Tuning the lattice parameter b of ScAl3O6 (Cm) by varying the share of Al replaced by In

This search looked for the share of Al replaced by In that gave ScAl3O6 (Cm) a lattice parameter b of 3.06 Å, within 0.02 Å. The lattice parameter b was calculated with r2SCAN, using VASP. Because runs were possible at 0, 33.3, 66.7 and 100 % only, the search was restricted to this set of settings.

The search began at 100 %, with a result of 3.26 Å. With the first result too high at the outermost setting, only one direction was left to search. I then ran 66.7 %, and it gave 3.15 Å. A straight line through the last two runs reached the target at about 39 %. The nearest available setting was 33.3 %, which gave 3.06 Å. As this was close enough to 3.06 Å, the search was finished.